The question is which of 15 crystals of 5 elements has a formation energy within 0.0900 eV/atom of -0.4811 eV/atom. Calculations with SevenNet-0 in SevenNet 0.13.0 are made for one candidate after another.

The candidates are listed below together with their mean nearest-neighbour distance. Each value is taken from earlier calculations.

<table>
<tr><th>candidate</th><th>mean nearest-neighbour distance (Å)</th></tr>
<tr><td>ZnCd3HgTe4Se (C222)</td><td>2.74</td></tr>
<tr><td>NaLaHfPbO6 (F-43m)</td><td>2.23</td></tr>
<tr><td>Al2In2Sb2PN (P3m1)</td><td>2.33</td></tr>
<tr><td>BaSr3Mg2P3Cl3 (Cm)</td><td>2.70</td></tr>
<tr><td>Sc2AlGa3In2O12 (R3)</td><td>1.97</td></tr>
<tr><td>BaSrScNbO6 (R3)</td><td>2.17</td></tr>
<tr><td>KSrGeO3F (P-6m2)</td><td>2.05</td></tr>
<tr><td>BaLi2MgP2O8 (P-3)</td><td>1.76</td></tr>
<tr><td>BaCaSn4Pb2O12 (P4/mmm)</td><td>2.23</td></tr>
<tr><td>Li2Al2Si3GeO12 (P1)</td><td>1.71</td></tr>
<tr><td>K2Li8TaNbO10 (P1)</td><td>2.02</td></tr>
<tr><td>Sr2ZnCu2S2O2 (I4/mmm)</td><td>2.33</td></tr>
<tr><td>Na2Li2Ta3NbO12 (R3)</td><td>1.99</td></tr>
<tr><td>AlGa3Te2Se2S2 (P1)</td><td>2.41</td></tr>
<tr><td>Mg2Cd2SiSnO8 (Imm2)</td><td>1.92</td></tr>
</table>

Earlier results for crystals of 5 elements show that those with a larger mean nearest-neighbour distance mostly have a higher formation energy. This guides the choice of candidates.

1. Beginning with Mg2Cd2SiSnO8, the calculated formation energy is -1.9617 eV/atom.
2. A result that is too low calls for a larger mean nearest-neighbour distance. The candidate AlGa3Te2Se2S2 has 2.41 Å. It yields -0.6394 eV/atom.
3. Since the result is too low, BaSr3Mg2P3Cl3 is chosen next for its larger mean nearest-neighbour distance of 2.70 Å. It yields -1.4216 eV/atom.
4. The result for BaSr3Mg2P3Cl3 runs against the expected trend. Thus the mean nearest-neighbour distance is not the only factor. Being below the target, this calls for a candidate with a larger mean nearest-neighbour distance. ZnCd3HgTe4Se, at 2.74 Å, gives -0.4479 eV/atom.

The result meets the target of -0.4811 eV/atom within the tolerance. This crystal is the one sought, and the search ends after four runs.